Runs with PBE+D3(BJ) in VASP are to find the number of layers at which the electron affinity of GeS2 (P4_2/nmc) is 4.392 eV, within 0.020 eV. Choice of setting is restricted to 1, 2, 3 and 4 layers.

Run 1, at 4 layers, gives 4.439 eV.

Value too high at the extreme setting of the first run. That leaves settings on one side only. Next: 3 layers, giving 4.395 eV. This is within tolerance, and the search ends after two runs.